For NbMoSeS3 (P3m1), we want the pressure that gives a change in volume per atom of -2.72 % within 0.30 %. Calculations with PBE+D3(BJ) in VASP settle this. Only the settings 1.5, 3, 4.5 and 6 GPa are available for runs.

At 4.5 GPa, the first result is -6.50 %. The result lies too low. A single run shows no direction, so we add one at 3 GPa, giving -4.74 %. From the last two runs, a linear estimate places the target at about 1.3 GPa. At 1.5 GPa, the nearest available setting, we obtain -2.65 %. That is within the tolerance, which ends the search after three runs.